At which biaxial strain in the (010) plane does the minimum direct gap of NaIO2F2 (Cmcm) come to 5.84 eV, within 0.01 eV? This is determined with HSE06@PBE in GPAW 26.7.0. Prior to these calculations, the structures had been relaxed with PBEsol. Calculations are available for -1.2, 0, +1.2 and +2.4 % only.

The first calculation, at 0 %, results in 5.90 eV. The value exceeds the target, but the direction of change cannot be told from a single run. A further run at +1.2 % gives 5.95 eV. Linear estimation from the last two results gives about -1.4 %. At -1.2 %, the nearest setting available, 5.84 eV is obtained. This is within the tolerance, and the search is ended.